Search over pressure for a target lattice parameter a in YSc2Al2GaN6 (C2)

The aim is to find the pressure for which YSc2Al2GaN6 (C2) has a lattice parameter a of 5.3587 Å, with a tolerance of 0.0020 Å. Each run is a calculation with PBE in VASP. Results can be looked up for the settings 0, 2, 4 and 6 GPa, but not for any intermediate setting.

At 0 GPa, the first run gives 5.3912 Å.

The value so far is too high. Since pressure usually shortens the lattice parameters, the next run moves to 4 GPa, which gives 5.3723 Å.

A linear estimate from the last two runs puts the target near 6.9 GPa. We use the closest available setting, 6 GPa, and get 5.3601 Å.

This is within the tolerance, so the search stops here.

Here are all the runs from this section, in the order they were made.

| pressure (GPa) | a (Å) |
|---|---|
| 0 | 5.3912 |
| 4 | 5.3723 |
| 6 | 5.3601 |